The task is to pick, from 12 crystals that contain magnesium, a crystal whose Debye temperature is 193 K, give or take 6 K. Each candidate is calculated in turn with PBEsol, using GPAW 26.7.0. Before we start, it helps to look at the known mean atomic mass of each candidate, listed below.

<table>
<tr><th>candidate</th><th>structure</th><th>mean atomic mass (u)</th></tr>
<tr><td>MgHgSn2As4</td><td>I-4</td><td>95.25</td></tr>
<tr><td>Mg2AlAgSe4</td><td>I-42m</td><td>62.42</td></tr>
<tr><td>Na2Mg2SbP</td><td>P4mm</td><td>41.22</td></tr>
<tr><td>MgCdSi2As4</td><td>I-4</td><td>61.57</td></tr>
<tr><td>Mg8SiSn3</td><td>Pm-3m</td><td>48.22</td></tr>
<tr><td>LiMgSn</td><td>half-Heusler</td><td>49.98</td></tr>
<tr><td>MgSe</td><td>wurtzite</td><td>51.64</td></tr>
<tr><td>MgScSe2I</td><td>P2/m</td><td>70.82</td></tr>
<tr><td>Mg4CdO5</td><td>Immm</td><td>28.96</td></tr>
<tr><td>CsMg4P3</td><td>P4/mmm</td><td>40.38</td></tr>
<tr><td>MgCdHgTe3</td><td>P3m1</td><td>120.02</td></tr>
<tr><td>MgZnSe2</td><td>P-6m2</td><td>61.91</td></tr>
</table>

Earlier results for crystals that contain magnesium show that those with a higher mean atomic mass mostly have a lower Debye temperature. We can use this to guide our choice among the candidates.

1. First we take MgCdSi2As4, for which the Debye temperature is 304 K.
2. Since the value exceeds the target, the next candidate should have a higher mean atomic mass. The calculation for MgScSe2I, whose mean atomic mass is 70.82 u, gives 195 K.

We can stop here: this crystal meets the target of 193 K.